The aim is to find, among 9 crystals of space group P3m1, a crystal with a band gap of 1.504 eV, allowing 0.070 eV. Calculations with vdW-DF-cx in Quantum ESPRESSO 7.5 are done for one candidate after another. Structural relaxation had been carried out beforehand with PBEsol, and these structures were used without change. Each candidate's mean atomic mass, known beforehand, appears in the table below.

```
candidate,mean atomic mass (u)
SiC,20
Cd2AsCl,84
ZnCd2S3,64
MgCd2S3,58
Cd2PCl,73
AlGa5N6,38
Zn2CdSe2S,72
BeCd2S3,55
Si6Ge7Pb2C,69
```

The choice of candidates is guided by earlier results for crystals of space group P3m1, in which a higher mean atomic mass usually came with a smaller band gap.

The search starts with AlGa5N6, whose band gap is found to be 2.148 eV. Being above the target, this result leads us to BeCd2S3, which has a higher mean atomic mass of 55 u. The calculation returns 1.501 eV. Since this result falls within the tolerance, this is the crystal that was sought, found after two runs.